Target substitution energy among bismuth-doped crystals that contain selenium

The aim is to find, among 11 bismuth-doped crystals that contain selenium, one with a substitution energy of 1.8 eV (tolerance 0.1 eV). Candidates are calculated one by one using r2SCAN in VASP. Previous calculations supply the change in volume per atom of each candidate, shown in the table that follows.

| candidate | crystal structure | defect | change in volume (%) |
|---|---|---|---|
| ZnHgSe2 | P3m1 | Bi-doped, cell of 32 atoms | 1.23 |
| Zn2SeS | R3m | Bi-doped, cell of 32 atoms | 3.09 |
| Li2Cu2TeSe | P4mm | Bi-doped, cell of 24 atoms | 0.22 |
| MgCu3Se2S2 | P3m1 | Bi-doped, cell of 32 atoms | 2.22 |
| Cd3TeSe2 | P-3m1 | Bi-doped, cell of 24 atoms | 0.41 |
| ZnCdSe2 | P3m1 | Bi-doped, cell of 32 atoms | 1.63 |
| SnPb3Te3Se | P4/mmm | Bi-doped, cell of 32 atoms | 0.46 |
| MgPbTeSe | R3m | Bi-doped, cell of 28 atoms | 0.11 |
| Zn3SeS2 | P3m1 | Bi-doped, cell of 24 atoms | 2.69 |
| Mg2SnSe3 | Immm | Bi-doped, cell of 30 atoms | 0.51 |
| K2CdSe2O6 | R-3m | Bi-doped, cell of 44 atoms | 2.53 |

For bismuth-doped crystals that contain selenium, earlier results link a larger change in volume per atom to a higher substitution energy in most cases, so candidates were chosen with this in mind.

First candidate: Bi-doped MgCu3Se2S2, 2.6 eV.

Too high. Moving to a smaller change in volume per atom, the search takes Bi-doped ZnHgSe2, at 1.23 %, which returns 1.9 eV.

This crystal meets the target within the tolerance, and the search finished after two runs.